Finding the strain along [010] under uniaxial stress that gives Sc2GeTe3Se (Imm2) a target uniaxial stress

To find the strain along [010] under uniaxial stress at which Sc2GeTe3Se (Imm2) has a uniaxial stress of −1.802 GPa (within 0.200 GPa), I ran a series of PET-OMat-S calculations in UPET. The available settings are limited to -1.6, -0.8, +0.8 and +1.6 %, so the answer has to be taken from among these.

At +1.6 %, the calculation gives 1.643 GPa.

Because more stretching needs more tensile stress, and the current value is too high, the appropriate next step is −0.8 %. The run there gives −0.878 GPa.

A straight line through the last two runs reaches the target at about −1.68 %. The nearest available setting is −1.6 %, which gave −1.895 GPa.

With the result inside the tolerance, the search stops at this point.

All of the runs discussed so far are collected in the following table, in the sequence in which they were performed.

```
strain (%)  uniaxial stress (GPa)
1.6                         1.643
−0.8                       −0.878
−1.6                       −1.895
```